Which biaxial strain in the (001) plane brings CaClF (P4/nmm) to the wanted in-plane stress

At which biaxial strain in the (001) plane does CaClF (P4/nmm) reach an in-plane stress of -1.52 GPa, within 0.10 GPa? I worked this out with LDA calculations in Quantum ESPRESSO. For the setting itself, the options are limited to -1.5, -0.75, +0.75 and +1.5 %.

First I tried +1.5 % and got 1.39 GPa. With the current value too high, and given that more stretching needs more tensile stress, the sensible next step was -0.75 %. It produced -0.78 GPa. A linear estimate from the last two runs gives about -1.52 %. Running at -1.5 %, the nearest setting available, gave -1.58 GPa. With that, the target of -1.52 GPa is met within the tolerance, and the search is done.